Tuning the volume per atom of NiPd7B4 (Cm) through the strain along [001] under uniaxial stress

The aim is to find the strain along [001] under uniaxial stress at which the volume per atom of NiPd7B4 (Cm) reaches 12.052 Å³ within 0.004 Å³. Each run uses PBEsol in GPAW 26.7.0. Only the settings -2.4, -1.6, -0.8 and 0 % are available for calculation.

At 0 %, the first run yields 12.105 Å³.

The search has so far given a value that is too high. We used the fact that stretching a crystal usually gives it more volume to choose the next setting. That setting is −0.8 %. The result is 12.078 Å³.

From a straight line through the last two results, the target lies at about −1.57 %. The next run is at −1.6 % and gives 12.050 Å³.

This result matches the target of 12.052 Å³ within the tolerance. The search ends here, after three runs.